Runs with PBEsol in VASP determine at which strain along [110] under uniaxial stress the uniaxial stress of La2In8Ir (P4/mmm) equals 1.229 GPa, within 0.200 GPa. Only the settings -2, -1, +1 and +2 % are available for runs.

The search begins at +1 %, with a result of 0.895 GPa. The value so far is too low. Since more stretching needs more tensile stress, the search moves to +2 %, which gives 1.689 GPa. The target of 1.229 GPa lies between the results for +1 % and +2 %, which are neighbouring settings, but neither result falls within the tolerance. The closest is +1 %, with 0.895 GPa. A straight line between the two results reaches the target at about +1.4 %.